The aim of this series of runs is to find the pressure at which the lattice parameter a of Al3Pt2 (P-3m1) reaches 4.134 Å, within 0.005 Å. Each run is an r2SCAN calculation in VASP 6.6.1. Calculations in this data set can be run only at 0, 5, 10 and 15 GPa, and no intermediate settings are available.

The first run, at 0 GPa, gives 4.210 Å.

The result up to here was too high. Given that pressure usually shortens the lattice parameters, the appropriate next setting was 10 GPa, and it gave 4.133 Å. This is within the tolerance of the target, so the search ended here after two runs.